The aim is to find, among 11 crystals of three elements, one with a mean nearest-neighbour distance of 3.2111 Å (tolerance 0.0400 Å). Candidates are calculated one by one using PBE in VASP.

The table below gives the known mean atomic mass for every candidate.

```json
[
  {"candidate": "GaIn5As6", "structure": "P3m1", "mean atomic mass (u)": 91.1},
  {"candidate": "LiAlF4", "structure": "R-3m", "mean atomic mass (u)": 18.3},
  {"candidate": "Si3Bi4O12", "structure": "I-43d", "mean atomic mass (u)": 58.5},
  {"candidate": "Y3InC", "structure": "Pm-3m", "mean atomic mass (u)": 78.7},
  {"candidate": "Cd4Te3Se", "structure": "P-43m", "mean atomic mass (u)": 113.9},
  {"candidate": "HgPb3Te4", "structure": "R-3m", "mean atomic mass (u)": 166.6},
  {"candidate": "Ag4BrCl3", "structure": "Pm-3m", "mean atomic mass (u)": 77.2},
  {"candidate": "La2Be3As4", "structure": "P-6m2", "mean atomic mass (u)": 67.2},
  {"candidate": "Ti6BiSb", "structure": "P-6m2", "mean atomic mass (u)": 77.2},
  {"candidate": "CsHf2P2", "structure": "I4/mmm", "mean atomic mass (u)": 110.4},
  {"candidate": "Ta3SiC4", "structure": "P-43m", "mean atomic mass (u)": 77.4}
]
```

For crystals of three elements, earlier results link a higher mean atomic mass to a larger mean nearest-neighbour distance in most cases, so candidates were chosen with this in mind. The search begins with CsHf2P2, whose mean nearest-neighbour distance comes out at 2.8668 Å. With the result too low, the next choice is Cd4Te3Se, which has a higher mean atomic mass (113.9 u). The calculation gives 2.7739 Å. Contrary to the rule of thumb, Cd4Te3Se ended up further from the target. Evidently mean atomic mass is not all that counts. The search goes on. As the result falls short of the target, the next candidate has a higher mean atomic mass. HgPb3Te4 (166.6 u) yields 3.2151 Å. As this is close enough to the target of 3.2111 Å, no further crystals were examined.